# Screening of crystals of four elements with respect to band gap

Among 12 crystals of four elements, the one with a band gap of 0.637 eV, within 0.090 eV, was sought. The band gap was calculated for one candidate at a time at the r2SCAN+D4 level with the unnamed code.

Earlier calculations provide the formation energy for every candidate. These values are given below.

| candidate | structure | formation energy (eV/atom) |
|---|---|---|
| AgBiPI | R3m | −0.139 |
| Al6SbAs3P2 | Cm | −0.560 |
| GaIn2As2P | Cm | −0.391 |
| In6Te2Se3S | Cm | −0.604 |
| Be2GaCuS4 | I-42m | −1.015 |
| BeCd5Te4Se2 | P3m1 | −0.545 |
| GaInCdO4 | Imma | −1.806 |
| Zn2GaPN4 | I-4 | −0.660 |
| Bi2SI2O | P-4m2 | −0.724 |
| Cu3AsSeS3 | R3m | −0.285 |
| Al5Ga3Sb4As4 | Cm | −0.174 |
| AlGaAsP | Cm | −0.575 |

Among crystals of four elements, a higher formation energy has been found in earlier results to go mostly with a smaller band gap, and the selection was guided accordingly.

1. For BeCd5Te4Se2, the first candidate, the band gap was calculated as 0.738 eV.
2. A crystal with a higher formation energy was required, since the result was too high. For GaIn2As2P, with −0.391 eV/atom, the calculation yielded 0.643 eV.

Since this result lies within the tolerance, the search was concluded with this crystal.